This search concerns TiTaNbRu3 (Pmm2). We want its density to come to 11.839 g/cm³, within 0.020 g/cm³, by choosing the pressure. Each setting is calculated with PBEsol in the unnamed code. Settings in between cannot be run. The allowed settings are 0, 2, 4 and 8 GPa.

The first setting tried is 0 GPa. It yields 11.499 g/cm³. Our value is too low. It is known that pressure raises the density. This points to 2 GPa as the next setting. With 2 GPa, the value is 11.590 g/cm³. Draw a straight line through the last two results. It meets the target near 7.5 GPa. The closest setting we can use is 8 GPa, which gives 11.849 g/cm³. This value is close enough to the target. No further runs are needed.